We searched 9 single layers for an electron affinity of 2.602 eV within 0.050 eV, calculating one candidate at a time with HSE06 in VASP 6.6.1. Structures were relaxed beforehand with PBE+D3(BJ).

Earlier calculations give the band gap of each candidate:

```
candidate       band gap (eV)
Sc2Te3                    1.1
Al2Cu2Bi2S3Cl8            2.3
Bi2TeSe2                  1.4
GaInSeS                   2.3
LiCuBr2                   4.1
W3MoS8                    2.5
SnSe2                     1.4
Bi2Se2S                   1.6
PtSe2                     1.9
```

Earlier results for single layers show that those with a larger band gap mostly have a smaller electron affinity, which guides the choice.

1. The first candidate is Al2Cu2Bi2S3Cl8, with an electron affinity of 4.638 eV.
2. Since the value is too high, we pick LiCuBr2 with its larger band gap (4.1 eV) and obtain 2.582 eV.

The target, 2.602 eV, is met within tolerance, so the search ends with this crystal after two runs.